A net spin moment per atom of 0.46 μB, within 0.06 μB, is the target. The 10 candidates are crystals of space group P4/mmm, and each is calculated individually with PW91 in SIESTA. The crystal structures had been relaxed with PBEsol before these calculations.

For each candidate, the density of states near the Fermi level is available from earlier calculations. The table that follows gives these values.

| candidate | DOS within 0.2 eV of the Fermi level (states/eV per atom) |
|---|---|
| BaHfFe2O6 | 0.5 |
| Ba2NbFeO6 | 0.2 |
| Fe2Co5Ni | 1.0 |
| Fe5Co3Pt2 | 0.7 |
| Mn6ZnGeC2 | 0.8 |
| MnFe3 | 0.9 |
| Ba2MnMoO6 | 0.3 |
| Mn2ReSnC | 0.6 |
| Mn2CoNi | 0.7 |
| MnCoNi6 | 1.1 |

Among crystals of space group P4/mmm, a higher density of states near the Fermi level mostly goes with a larger net spin moment per atom, as earlier results show. The search uses this to choose the next candidate. The search starts with MnFe3, which gives 1.85 μB. Since the result is too high, Ba2MnMoO6 is chosen next for its lower density of states near the Fermi level of 0.3 states/eV per atom. It yields 0.31 μB. Line through the last two results: density of states near the Fermi level ≈ 0.4 states/eV per atom. Nearest candidate left is BaHfFe2O6 at 0.5 states/eV per atom. It gives 0.50 μB. This value is within the tolerance. The search thus ends after three runs with this crystal.